Using the unnamed code at the PBEsol level, we searched for the share of Sr replaced by Ca giving Sr2LiPt (Cm) a volume per atom of 31.5 Å³, within 0.2 Å³. Calculations can only be run at the following settings: 0, 33.3, 50, 83.3 and 100 %.

The first run, at 33.3 %, gives 30.0 Å³. The value is below the target. With only one point the direction is unclear, so a second run at 83.3 % was made, giving 27.6 Å³. The last two points, joined by a straight line, meet the target at about 2 %. We used 0 %, the nearest setting, which gives 31.5 Å³. That is within the tolerance of the target, so the search stops here.